For Rb2KNb3O9 (P3m1), the pressure yielding an extinction coefficient at 193 nm of 1.23 to within 0.01 is sought. HSE06 calculations with VASP 6.6.1 are used for this purpose. Runs could be performed at 0, 3, 6 and 12 GPa only.

A value of 1.14 results from the initial calculation at 12 GPa. The value from the first run at an extreme setting was found to be too low, which left settings on one side only. 3 GPa was taken next and gave 1.23. This satisfies the target of 1.23: at 3 GPa, a value of 1.23 is obtained after two runs.